## Setting the density of SrCaTiSnO6 (I-4) through the biaxial strain in the (100) plane

The task is to find the biaxial strain in the (100) plane at which SrCaTiSnO6 (I-4) has a density of 5.256 g/cm³, within 0.005 g/cm³, using PBE in GPAW 26.7.0. Calculations are available only at the following settings: -1.5, -1, -0.5 and 0 %.

A first run is made at 0 %. It gives 5.160 g/cm³. The result is too low, and because stretching a crystal usually lowers its density, the next setting is −1 %. It yields 5.223 g/cm³. A linear estimate from the last two runs points to about −1.52 %. The closest setting available is −1.5 %, which gives 5.255 g/cm³. The value falls inside the tolerance around the target, 5.256 g/cm³, and the search ends.